Finding the biaxial strain in its plane at which the band gap of GeSnSe2 (single layer) is 0.808 eV, within 0.020 eV, took several rev-vdW-DF2 calculations in VASP, which I describe below. Bear in mind that the calculations can be set up at 0, +1.2, +2.4 and +3.6 % and at no other settings.

I started at +2.4 % and got 1.063 eV. Since the result was too high and one point alone gives no direction, I added a run at +1.2 %, which came out at 0.942 eV. Drawing a straight line through the last two results puts the target at roughly −0.1 %. The closest setting I could use was 0 %, and there the result was 0.802 eV. Since this lies within the tolerance, the search was complete after three runs.